Our aim was to tune the thickness of a film with (110) faces until the minimum direct gap of Na2Se (antifluorite) came within 0.01 eV of 2.04 eV. All runs were done in FLEUR with PBE. Only the settings 4.8, 9.7, 14.5 and 19.4 Å were possible for the runs.

At 19.4 Å, the result is 2.02 eV.
The value from the first run, at the extreme setting, was too low. With only one direction left to go, we moved on to 9.7 Å. This run gave 2.09 eV.
The target lies between the results at 9.7 Å and 19.4 Å, so we tried 14.5 Å, which lies between them. It gives 2.04 eV.
We stopped here, since this result is within the tolerance. In total the search took three runs.